Choosing one of the crystals of space group Cm by its mean nearest-neighbour distance

I tried to identify which of 12 crystals of space group Cm has a mean nearest-neighbour distance matching 1.950 Å within 0.030 Å. For this I ran PBEsol calculations in VASP 6.6.1, one candidate at a time.

Since the mean atomic mass was already available for all candidates, I collected it in this table.

<table>
<tr><th>candidate</th><th>mean atomic mass (u)</th></tr>
<tr><td>Ca4TeSe3</td><td>66</td></tr>
<tr><td>AlGa4BAs6</td><td>64</td></tr>
<tr><td>AlGa5Sb4As2</td><td>84</td></tr>
<tr><td>VW3N5</td><td>75</td></tr>
<tr><td>Tl2Bi2TeSe3</td><td>149</td></tr>
<tr><td>Cd6Te2SeS3</td><td>92</td></tr>
<tr><td>ZrTa2PbSe8</td><td>108</td></tr>
<tr><td>Al6SbN5</td><td>29</td></tr>
<tr><td>Cd4HgTeSe4</td><td>109</td></tr>
<tr><td>TiTa2PbSe8</td><td>104</td></tr>
<tr><td>InAsP2</td><td>63</td></tr>
<tr><td>AlGa2In2As3P2</td><td>68</td></tr>
</table>

Earlier results for crystals of space group Cm show that those with a higher mean atomic mass mostly have a larger mean nearest-neighbour distance. I used this to guide my choice. I began the search with Tl2Bi2TeSe3 and obtained 3.019 Å. To bring the result down, I went to Al6SbN5, which has a lower mean atomic mass (29 u). Its result was 1.931 Å. This crystal matches the target of 1.950 Å within the tolerance, which ended my search.